Using r2SCAN in VASP, we calculate the volume per atom of 13 crystals that contain cobalt one by one until one reaches 11.148 Å³, within 0.200 Å³. The table below lists each candidate with its mean atomic mass, which is known in advance.

```
candidate,structure,mean atomic mass (u)
CoCu2Sn,Heusler,76.2
Al2Co4SiGe3,Cm,53.6
Co7Ir3,P3m1,98.9
CoPdBiAs,Pmm2,112.3
CoPtAsP,Pmm2,90.0
ZrFeCo,Imma,68.7
ZnCo6P4,P-6m2,49.4
CoNiRu,C2/m,72.9
TiCo4W,R-3m,77.9
Ti3CoPd2Ge3,Amm2,70.4
CoP,Pnma,45.0
CaCo2O4,Pnma,31.7
VCo2Si2,I4/mmm,45.0
```

For crystals that contain cobalt, previous results suggest a simple guide: where the mean atomic mass is higher, the volume per atom is mostly larger as well. The candidates are picked with this in mind.

The search starts with CoCu2Sn, which gives 13.652 Å³. Since the result lies above the target, we turn to a crystal with a lower mean atomic mass. This is ZnCo6P4, at 49.4 u, and it gives 11.002 Å³. This is close enough to 11.148 Å³, so this crystal is the answer to the search.